For Y2Hf2O7 (Fd-3m), the volume per atom depends on the biaxial strain in the (001) plane. Runs with PBEsol in VASP find the biaxial strain in the (001) plane that gives 12.391 Å³, within 0.030 Å³. Calculations can be done at -3, -2, -1 and 0 % and at no other setting.

The search starts at 0 %. The result is 12.732 Å³. Result so far: too high. From physics, stretching a crystal usually gives it more volume. The search therefore continues with −2 %, which gives 12.397 Å³. The result is close enough to the target. No further run is needed.